# Search over share of Mo replaced by W for a set lattice parameter a of CoIrMo6 (Pm-3)

Question: at which share of Mo replaced by W does the lattice parameter a of CoIrMo6 (Pm-3) reach 4.9588 Å, within 0.0020 Å? Calculations with PBE in VASP are used to find out. Calculations are limited to 0, 33.3, 50, 83.3 and 100 %.

First run at 83.3 %: 4.9706 Å. Too high so far, and one run does not show which way to go. A second run at 33.3 % gives 4.9547 Å. The last two runs, joined by a straight line, put the target near 46 %. Next is 50 %, the nearest available, with 4.9599 Å. Close enough to 4.9588 Å. Stopped after three runs.

All runs described above are listed below in the order they were made.

| share replaced (%) | a (Å) |
|---|---|
| 83.3 | 4.9706 |
| 33.3 | 4.9547 |
| 50 | 4.9599 |